## Finding the pressure that gives In3TeSeS (Cm) a chosen lattice parameter a

For In3TeSeS (Cm), which pressure gives a lattice parameter a of 19.68 Å, within 0.05 Å? We answer this with calculations in VASP 6.6.1, using r2SCAN+D3(BJ). A run may be requested at 0, 1.5, 3 and 4.5 GPa, but not at any other setting.

Starting at 0 GPa, we obtain 20.72 Å.

The value so far is too high. Since pressure usually shortens the lattice parameters, the next setting to try is 1.5 GPa, which gives 20.19 Å.

A linear estimate from the last two runs puts the target at roughly 2.9 GPa. We therefore run at 3 GPa, the closest available setting, and obtain 19.89 Å.

The last two points, joined by a straight line, reach the target at about 4.1 GPa. The closest available setting, 4.5 GPa, gives 19.67 Å.

The result falls within the tolerance, so no further runs are needed. In all, four runs were made.